## Finding a crystal with a given formation energy among crystals that contain molybdenum

The task is to find which of 9 crystals that contain molybdenum has a formation energy of -0.665 eV/atom, give or take 0.030 eV/atom. Each candidate is calculated in turn with rev-vdW-DF2, using Quantum ESPRESSO. Each candidate comes with a known mean atomic mass, as listed here.

```
candidate,mean atomic mass (u)
TaW2MoS8 (Pmm2),75
PdMoTe4 (P-3m1),119
WMoTe4 (Cc),132
WMo3Te6S2 (Pm),108
MoSe2 (CdI2 type),85
Ta3MoTe2Se6 (Pmm2),114
TiMo3Se8 (P-6m2),81
Mo2TeSe (P3m1),100
TaW2MoTe8 (Pmm2),139
```

Among crystals that contain molybdenum, a higher mean atomic mass has mostly gone together with a higher formation energy in earlier results, and the search makes use of this.

The calculation for PdMoTe4, the first candidate, gives -0.078 eV/atom.

Too high, so we move to a lower mean atomic mass. The choice is MoSe2, whose mean atomic mass is 85 u, and its result is -0.454 eV/atom.

This is too high, so the next candidate should have a lower mean atomic mass: TaW2MoS8, with 75 u. It gives -1.036 eV/atom.

A linear estimate from the two latest results suggests a mean atomic mass of roughly 81 u. Among those not yet tried, TiMo3Se8 is nearest, with 81 u. Its result is -0.780 eV/atom.

No crystal turns up at the end of this search. What the calculations have shown, combined with the rule used to pick candidates, is that the right mean atomic mass should fall between 81 u and 85 u. None of the candidates still untested has a value in that interval. Among the four runs carried out, TiMo3Se8 came nearest, at -0.780 eV/atom.